Among 14 crystals that contain aluminium, one with a formation energy of -0.847 eV/atom is sought. The tolerance is 0.060 eV/atom. Candidates are calculated one after the other with PBEsol in VASP 6.6.1. The table below gives the known mean atomic mass of each candidate.

| candidate | structure | mean atomic mass (u) |
|---|---|---|
| AlIn2BiAs2 | Cm | 102.57 |
| Al5Sb2P3 | I-4m2 | 47.14 |
| Al4Co3Ni | Im-3m | 42.93 |
| GaAlAs2 | Pm | 61.64 |
| Al3Ga2AsP4 | Imm2 | 41.92 |
| Al3Cu3Ru4 | C2/m | 67.59 |
| AlB5As2P4 | Cm | 29.56 |
| AlIn2Sb2As | Cm | 95.84 |
| Al3Ni2Cu3 | C2/m | 48.62 |
| ScAl2GaO6 | Pmma | 26.46 |
| Al2CoPt | P2_1 | 76.99 |
| Al7Sb2As4P | R3m | 54.50 |
| Sc9Al2InN12 | C2/m | 30.89 |
| AlP | P6_3/mmc | 28.98 |

The candidates are crystals that contain aluminium. For such crystals that contain aluminium, earlier results link a higher mean atomic mass with a higher formation energy in most cases. The choice relies on this link.

AlB5As2P4 is calculated first. Its formation energy is -0.168 eV/atom. The result is too high. Next comes ScAl2GaO6, with a lower mean atomic mass of 26.46 u. Its value is -2.852 eV/atom. This lies below the target. The search moves to a higher mean atomic mass. The candidate is AlP (28.98 u), and it gives -0.319 eV/atom. The search ends without a match. The results so far and the search rule put the wanted mean atomic mass between 26.46 u and 28.98 u. No untried candidate falls in that range. The closest result came from AlP, at -0.319 eV/atom. The search took three runs.